Goal: a volume per atom of 16.29 Å³ for Si2SnO6 (C222), within 0.10 Å³, by adjusting the pressure. All runs use PBE in VASP. The available settings are 0, 2.5, 5, 7.5 and 10 GPa. I cannot run the calculation at any other value.

Starting at 0 GPa, I get 16.56 Å³. So far the result has been too high. Pressure lowers the volume per atom, which is why I chose 5 GPa for the next run. The result was 15.55 Å³.

From the last two runs, a linear estimate gives roughly 1.3 GPa. I use 2.5 GPa, as close as the settings allow, and get 16.06 Å³. Between the neighbouring settings 0 GPa and 2.5 GPa the result passes 16.29 Å³, but it lands within the tolerance at neither. The nearest result is 16.06 Å³, at 2.5 GPa. A straight-line estimate places the target at about 1.3 GPa.